Selecting one of the crystals that contain molybdenum by mean nearest-neighbour distance

Which of 11 crystals that contain molybdenum has a mean nearest-neighbour distance of 2.746 Å, within 0.030 Å? To answer this, candidates are calculated one after another using MACE-MPA-0 in MACE.

The mean atomic mass is already known for every candidate and is listed below.

| candidate | structure | mean atomic mass (u) |
|---|---|---|
| WMo2N3 | P-6m2 | 69.6 |
| VMoTe2 | P-3m1 | 100.5 |
| Ta5Mo3 | P4/mmm | 149.1 |
| TiCu2AgMo | I4mm | 75.8 |
| Rh6WMo | P-6m2 | 112.2 |
| MoGe2 | Pnma | 80.4 |
| PtRhMo2 | Pmm2 | 122.5 |
| Zr3NbMo2N6 | Cm | 53.5 |
| TiAl4Co2Mo | Pmm2 | 46.2 |
| MoTe3O12 | P4/m | 41.9 |
| TiMoB4 | Pmmm | 31.2 |

For crystals that contain molybdenum, previous results indicate that the mean nearest-neighbour distance is mostly larger where the mean atomic mass is higher, and the search makes use of this.

First to be calculated is MoTe3O12, with a mean nearest-neighbour distance of 1.923 Å.

Since the result is below the target, PtRhMo2 is chosen next for its higher mean atomic mass of 122.5 u. Its result is 2.761 Å.

The result is within tolerance of the target, which identifies this as the crystal sought.